Search among crystals of space group C2/m that contain tellurium for a specified value of the bulk modulus

A bulk modulus of 36.2 GPa, within 2.0 GPa, is sought among 15 crystals of space group C2/m that contain tellurium. For this purpose, the candidates are calculated individually with the unnamed plane-wave code at the PBEsol level. For each candidate, the volume per atom has been obtained in earlier calculations. These values are collected in the table below.

| candidate | volume per atom (Å³) |
|---|---|
| Mg6Te5Se | 24.8 |
| Bi8TeSe3O8 | 18.6 |
| Sn5PbTe6 | 31.4 |
| Bi8Te3SeO8 | 19.5 |
| K2BiSbTe4 | 35.3 |
| Tl2BiSbTe4 | 33.1 |
| Pb7Te2S5 | 27.8 |
| Cs2BiSbTe4 | 38.9 |
| GeSn2Te4 | 30.1 |
| Ca2Mg4TeS5 | 20.4 |
| Mg6TeSe5 | 21.2 |
| SnPb3Te4 | 32.8 |
| GeSn2Te2Se2 | 27.3 |
| Sn6Te5Se | 30.3 |
| Zn6Te5Se | 22.0 |

In earlier results for crystals of space group C2/m that contain tellurium, the volume per atom and the bulk modulus mostly change in opposite directions. This relation, limited to crystals of space group C2/m that contain tellurium, served as a guide in the search. Starting with Cs2BiSbTe4, a value of 27.6 GPa is obtained. This result is too low, so a crystal with a smaller volume per atom is taken next: K2BiSbTe4, with a volume per atom of 35.3 Å³. It gives 28.1 GPa. As the value falls short of the target, a candidate with a smaller volume per atom is chosen, namely SnPb3Te4 (32.8 Å³), which yields 45.2 GPa. Assuming a linear relation between the last two points, the target corresponds to a volume per atom of roughly 34.1 Å³. Among the candidates left, Tl2BiSbTe4 is closest at 33.1 Å³, and it yields 35.7 GPa. As this value lies within the tolerance of the target, the search among the crystals was concluded with this candidate.